Goal: find the biaxial strain in the (100) plane that brings the strain normal to the plane of TiTaV2C4 (P2/c) to −0.892 % within 0.090 %, using PBE calculations in the unnamed plane-wave code. The settings open to me are -1.5, -0.75, +0.75 and +1.5 %. Nothing in between can be run.

At −1.5 % the result is 0.926 %. The value so far is too high. Since a crystal that is stretched in a plane usually gets thinner across it, I moved to +0.75 %, which gave −0.453 %. From the last two runs, a linear estimate points to about +1.47 %, so I chose +1.5 % as the nearest available setting. It gives −0.901 %. This is close enough to the target of −0.892 %, and the search ends after three runs.